# Adjusting the lattice parameter c of Sc3Ga2N5 (I4/mmm) by share of Ga replaced by Y

At which share of Ga replaced by Y does Sc3Ga2N5 (I4/mmm) have a lattice parameter c of 22.16 Å, within 0.09 Å? Calculations with PET-MAD-S 1.6 in UPET provide the answer. The calculations can only be run at the following settings: 0, 25, 50, 75 and 100 %.

The search begins at 25 %, where the value is 22.01 Å. This value lies below the target. One run alone does not tell us in which direction to go, so we try 50 % next and obtain 22.45 Å. The settings 25 % and 50 % are neighbours in the available range, and the target of 22.16 Å lies between their results, yet neither result falls within the tolerance. The closer of the two is 25 %, with 22.01 Å. A straight line between the two results reaches the target at about 34 %.